For BaCaF4 (R-3m), the biaxial strain in the (0001) plane that gives a density of 4.08 g/cm³ within 0.01 g/cm³ is determined with PBE, using VASP 6.6.1. Runs are restricted to -1, 0, +1 and +2 %.

At 0 %, a value of 4.04 g/cm³ is obtained in the first run. Because stretching a crystal usually lowers its density, and the value so far is too low, the search was moved to −1 %. A value of 4.09 g/cm³ was found. The tolerance is met, and the search is concluded after two runs.